The aim is to find the strain along [110] under uniaxial stress at which the band gap of BaTiO3 (cubic perovskite) reaches 2.894 eV, to within 0.007 eV. This is determined from calculations with HSE03 in the unnamed code. All structures used here had previously been relaxed with r2SCAN. Results can only be obtained for -3.6, -2.4, -1.2 and 0 %.

Starting at 0 %, the result is 2.963 eV. With the first result too high at an end of the range, only one side of the settings was left to try. Setting -1.2 % came next and yielded 2.933 eV. A straight line through the last two runs reaches the target at about -2.8 %. The nearest available setting is -2.4 %, which gives 2.894 eV. The target is met at -2.4 %, where the value is 2.894 eV. The search took three runs.